Finding the right formation energy among crystals that contain silver

We have 12 crystals that contain silver to choose from. We want one with a formation energy of -2.55 eV/atom, give or take 0.09 eV/atom. Each candidate is calculated in turn with PBE+U in VASP. The table below gives the known mean atomic mass of each candidate.

| candidate | mean atomic mass (u) |
|---|---|
| Gd11Ni4Ag9 (Cmmm) | 122 |
| Cr2AgPbF9 (C2/c) | 45 |
| ZnCoAgF6 (P-31c) | 38 |
| K2FeAgF6 (I4/mmm) | 36 |
| CrAgAs2O7 (C2) | 38 |
| NaCoAgO2 (C2/m) | 44 |
| CoAgSn2O6 (C222) | 50 |
| MnZnAg2F7 (Imma) | 43 |
| CrAgSiO4 (Pnma) | 36 |
| CrAgSbO4 (Imma) | 49 |
| MnAg6O4 (P4_2/nmc) | 70 |
| V3AgF10 (Fdd2) | 32 |

Earlier results give us a rule of thumb for crystals that contain silver. When the mean atomic mass is higher, the formation energy is mostly higher too. This guides which candidate we try.

We start with CoAgSn2O6. The result is -1.35 eV/atom. That is too high. So next we pick a crystal with a lower mean atomic mass: V3AgF10, at 32 u. It gives -2.94 eV/atom. The result is too low. We move to a higher mean atomic mass and take NaCoAgO2 (44 u). It gives -1.12 eV/atom. The result is too high. We move to a lower mean atomic mass and take K2FeAgF6 (36 u). It gives -2.58 eV/atom. The search is over after four runs: this crystal is the one we were looking for.